I wanted to find which of 11 crystals that contain nitrogen has an effective hole mass of 0.456 mₑ, within 0.050 mₑ, calculating the effective hole mass for one candidate at a time with r2SCAN in the unnamed code. The crystal structures were relaxed beforehand with PBEsol.

From earlier calculations I already have the band gap for every candidate, as shown in the following table.

| candidate | structure | band gap (eV) |
|---|---|---|
| ZrHf2N4 | R3m | 1.135 |
| YAl2Ga2N5 | R3m | 1.124 |
| ZrHf2Si3N8 | P1 | 3.100 |
| Sc3GaN4 | C2/m | 0.970 |
| ZrSi3Ge2N8 | Pm | 2.944 |
| ScInN2 | P3m1 | 1.155 |
| Sc3GaIn2N6 | P3m1 | 1.259 |
| Sc4InN5 | C2/m | 1.110 |
| Sc3Al2BN6 | C2/m | 0.492 |
| Mg3ZnSi4N8 | P1 | 4.304 |
| GaInC3N6 | R3c | 2.478 |

To choose among the candidates, I rely on earlier results for crystals that contain nitrogen, which show that those with a larger band gap mostly have a larger effective hole mass.

I began with ZrSi3Ge2N8, whose effective hole mass I calculated as 1.394 mₑ.

The result is above the target. Next came Sc3GaN4, with a smaller band gap of 0.970 eV, which gave 0.489 mₑ.

This is the crystal the search was meant to find, and no further candidates need checking.